Setting the density of MoSeS (P-6m2) by biaxial strain in the (0001) plane

The task is to determine the biaxial strain in the (0001) plane that brings the density of MoSeS (P-6m2) to 6.151 g/cm³ within 0.010 g/cm³. All runs use LDA in VASP. Runs are available only at the following settings: -0.75, 0, +0.75 and +1.5 %.

At 0 %, the first result is 6.290 g/cm³. The current value is too high. Since stretching a crystal usually lowers its density, the next run uses +0.75 %. It gives 6.219 g/cm³. Drawing a straight line through the last two points puts the target near +1.47 %. The run at +1.5 %, the closest available setting, gives 6.147 g/cm³. This is within tolerance of the target, and the search ends.